**Screening crystals of three elements for a target value of the effective electron mass**

Among 14 crystals of three elements, one is sought whose effective electron mass equals 0.692 mₑ within 0.020 mₑ. The candidates are calculated one after the other with PBE+D3(BJ) in CP2K. The crystal structures had been relaxed with PBEsol before these calculations. The table below lists the minimum direct gap of each candidate, as obtained in earlier calculations.

| candidate | minimum direct gap (eV) |
|---|---|
| Ga5InN6 (Cm) | 1.3 |
| Mg2ZnO3 (C2/m) | 3.4 |
| SnSiO4 (P2) | 2.2 |
| ZnSe2O5 (C2/c) | 3.2 |
| Li5AsO (F-43m) | 0.4 |
| BAsO4 (I-4) | 4.9 |
| Si5GeN8 (Cc) | 4.3 |
| TlCu7O4 (C2/m) | 0.5 |
| Mg3Se2S (Cmc2_1) | 2.7 |
| Mg2P2O7 (C2/m) | 5.7 |
| Mg2AsI (R3m) | 0.7 |
| Al2AsP (R3m) | 2.2 |
| Ga5As4P (R3m) | 0.6 |
| Ag4Cl3F (P4/mmm) | 2.0 |

Earlier results for crystals of three elements show that those with a larger minimum direct gap mostly have a larger effective electron mass. This guides the choice of candidates.

For Ga5InN6, the first candidate, the calculation gives 0.138 mₑ.

The value is too low. Taking BAsO4 next, whose minimum direct gap is 4.9 eV and thus larger, gives 0.695 mₑ.

This crystal therefore satisfies the condition, and the search ends after two runs.